For LaAlO3 (cubic perovskite), the strain along [001] under uniaxial stress was sought at which the calculated density equals 6.67 g/cm³ within 0.01 g/cm³. All runs used PBEsol in Quantum ESPRESSO 7.5. At -3, -2, -1 and 0 %, and at no other setting, runs could be performed.

At 0 %, the initial value is 6.64 g/cm³. Because stretching a crystal usually lowers its density, a result that is too low points to −1 % as the next setting. That run gives 6.67 g/cm³. With this value inside the tolerance, the search is complete.